Among 12 crystals that contain aluminium, one with a Young's modulus of 75 GPa, within 5 GPa, is sought. Each candidate gets a separate PBEsol calculation in the unnamed code. Earlier calculations provide these volumes per atom for the candidates:

| candidate | volume per atom (Å³) |
|---|---|
| TiTaAl5W (P4/mmm) | 15.634 |
| Al2BiP (R3m) | 25.658 |
| TaAlPb2O6 (Fm-3m) | 11.990 |
| Zr2AlSb3 (P-4m2) | 22.027 |
| TaAlCu2 (P4/mmm) | 13.609 |
| TiTaAl4 (Amm2) | 15.659 |
| Al6SbAs3P2 (P3m1) | 22.965 |
| Al4SbAs2P (R3m) | 23.683 |
| Ti2AlRu (P4/mmm) | 14.892 |
| MnAl3Ni4 (Im-3m) | 11.678 |
| Al3NiCuRu (P4mm) | 12.649 |
| AlGa2In3P6 (P31m) | 22.731 |

Within crystals that contain aluminium, earlier results indicate that the Young's modulus is mostly lower where the volume per atom is larger. This guides which candidate comes next.

First calculated is Ti2AlRu: 145 GPa.

Too high, so the search moves to a larger volume per atom and takes AlGa2In3P6 (22.731 Å³), which yields 98 GPa.

Above the target. Next is Al2BiP, whose volume per atom is larger at 25.658 Å³, giving 75 GPa.

With this result, the crystal sought is found after three runs.